A search through crystals that contain aluminium for a specific band gap

We have 12 crystals that contain aluminium and want the one whose band gap is 0.650 eV, give or take 0.100 eV. Each candidate is calculated separately with rev-vdW-DF2 in CP2K. Previous calculations have already provided the formation energy of all candidates, as shown here:

```
candidate,structure,formation energy (eV/atom)
ScAl4GaN6,Cm,-1.48
ScAlN2,P3m1,-1.63
NbAlBi2Cl2,P2/m,-0.39
NbAl,Cmmm,-0.28
YSc3Al2N6,Cm,-1.75
Al2Cd,I4/mmm,0.11
AlGa2AsN2,C222_1,-0.46
YAlN2,R-3m,-1.49
ScAlBN3,P3m1,-0.95
AlIn4Sb5,R3m,-0.10
SrAlGaS4,P4/nbm,-1.47
YAl8Cu4,I4/mmm,-0.31
```

A rule of thumb from earlier work on crystals that contain aluminium: where the formation energy is higher, the band gap is mostly smaller. This guides the choice here.

1. The first candidate is NbAl, and its band gap comes out at 0.000 eV.
2. Too low. A lower formation energy should help, so AlGa2AsN2 is next, with a formation energy of -0.46 eV/atom, and it gives 0.730 eV.

So this crystal is the one, found after two runs.